Among 14 crystals that contain strontium, we look for one with a mean nearest-neighbour distance of 2.6682 Å, to within 0.0300 Å. Candidates are calculated one after another with r2SCAN in VASP 6.6.1.

For each candidate, the mean atomic mass is already available:

```
candidate   structure  mean atomic mass (u)
SrTiO2            R3m                  41.9
BaSrHf2O6        Imm2                  67.8
SrAgSCl        P4/nmm                  65.8
Sr2Ca2As2O       Cmm2                  60.2
Sr2SiO4        I4/mmm                  38.2
Sr4SeS3         Pm-3m                  65.7
SrBiO3           C2/m                  68.9
Sr2CaMoO6       Fm-3m                  40.7
SrCaNF            R3m                  40.2
SrSnO3         I4/mcm                  50.9
SrSe2          I4/mmm                  81.9
Na2SrGeS4       I-42m                  41.8
Sr3Ga2O6       I4/mmm                  45.3
Sr2CaO3         P-3m1                  43.9
```

For crystals that contain strontium, earlier results indicate that the mean nearest-neighbour distance is mostly larger where the mean atomic mass is higher. The choice of candidates follows this trend.

SrAgSCl is calculated first and gives 2.7978 Å.

Since the value exceeds the target, we move to a lower mean atomic mass and take Sr4SeS3, whose mean atomic mass is 65.7 u. The result is 3.0536 Å.

Contrary to the rule of thumb, Sr4SeS3 lies further from the target. Hence the mean atomic mass does not decide alone, and the search goes on. To lower the result, SrSnO3 is taken next, with a lower mean atomic mass of 50.9 u. It gives 2.1646 Å.

The linear estimate from the last two results is a mean atomic mass of about 59.3 u. The closest remaining candidate is Sr2Ca2As2O, at 60.2 u, which gives 2.6511 Å.

This crystal meets the target 2.6682 Å within the tolerance, so it is the one sought. The search ends after four runs.